The task: find, among 9 crystals that contain silicon, a crystal whose maximum zone-centre phonon frequency without LO shift is 418.38 cm⁻¹, within 30.00 cm⁻¹. Each candidate gets its own PBEsol calculation in GPAW 26.7.0.

Earlier calculations give the mean nearest-neighbour distance of each candidate:

| candidate | structure | mean nearest-neighbour distance (Å) |
|---|---|---|
| Si7PbC8 | F-43m | 1.9099 |
| SiGeO4 | F-43m | 1.6380 |
| BaYSiH | P-6m2 | 2.5848 |
| TiSiO4 | I-4 | 1.6618 |
| Ti2SiGe | Pmmm | 2.6168 |
| SiH2Se | P4/mmm | 1.8566 |
| Ni2SiGe | Pmm2 | 2.3428 |
| NbSi2BiO8 | I-4m2 | 1.7445 |
| Ta3Si2Ge4 | C222 | 2.6031 |

For crystals that contain silicon, earlier results link a larger mean nearest-neighbour distance to a lower maximum zone-centre phonon frequency without LO shift in most cases. We let this steer the search.

The first candidate is SiH2Se. It gives 1487.54 cm⁻¹.

That is too high, so we turn to a crystal with a larger mean nearest-neighbour distance: Ti2SiGe, with 2.6168 Å. It gives 368.04 cm⁻¹.

The last two results, on a straight line, place the target at a mean nearest-neighbour distance near 2.5826 Å. BaYSiH lies closest with 2.5848 Å and gives 799.48 cm⁻¹.

Since the value lies above the target, we move to a larger mean nearest-neighbour distance and take Ta3Si2Ge4, at 2.6031 Å. It yields 381.14 cm⁻¹.

With a target of 418.38 cm⁻¹, the results and the search rule bound the mean nearest-neighbour distance below by 2.5848 Å and above by 2.6031 Å. No untried candidate lies within these bounds, so the search stops after four runs without a result. The closest result is that of Ta3Si2Ge4, 381.14 cm⁻¹.